Which strain along [001] under uniaxial stress gives TiW3 (P2/m) a Fermi velocity of 4.546 ×10⁵ m/s, within 0.010 ×10⁵ m/s? Each run is an LDA calculation in GPAW 26.7.0. Runs are limited to -1.5, -0.75, 0, +0.75 and +1.5 %.

Initial setting 0 % gives 4.401 ×10⁵ m/s. Too low. One run does not show which way to go, so a second run is made at +1.5 %: 4.281 ×10⁵ m/s.

A straight line through the last two runs reaches the target at about -1.81 %. Nearest available setting: -1.5 %, giving 4.552 ×10⁵ m/s. That is near enough to 4.546 ×10⁵ m/s, so the search ends after three runs.